## Which of the crystals that contain scandium has the wanted band gap

The task is to find, among 10 crystals that contain scandium, a crystal with a band gap of 3.63 eV, to within 0.20 eV. Each candidate is calculated separately with PBEsol in VASP. Earlier calculations provide a useful starting point. The table lists the mean nearest-neighbour distance of every candidate.

```
candidate          mean nearest-neighbour distance (Å)
YSc2Al3N6 (P2/m)                                  2.06
MgSc3ZnAlO8 (R3m)                                 1.99
ScPb3Se4 (Pm-3m)                                  2.98
Sc7V (P-6m2)                                      3.03
ScAlGaN3 (Imm2)                                   2.07
LiScSe2 (R3m)                                     2.49
Sc4InN5 (C2/m)                                    2.21
ScCu3Se3 (R-3)                                    2.43
Lu2ScAlO6 (R-3)                                   1.98
ScGaO3 (R3c)                                      1.96
```

In earlier results for crystals that contain scandium, crystals with a larger mean nearest-neighbour distance mostly show a smaller band gap. The choice of candidate follows this trend.

We start the search with ScPb3Se4 and obtain 0.00 eV.

That is too low, so next we pick a crystal with a smaller mean nearest-neighbour distance: ScAlGaN3, at 2.07 Å. It gives 1.58 eV.

Too low. To bring the value up, we move to a smaller mean nearest-neighbour distance. The next candidate is Lu2ScAlO6 with 1.98 Å, and it gives 4.18 eV.

A linear estimate from the last two results points to a mean nearest-neighbour distance of about 2.00 Å. Among the remaining crystals, MgSc3ZnAlO8 is closest at 1.99 Å, and it yields 3.77 eV.

That is close enough to 3.63 eV, and the search ends with this crystal.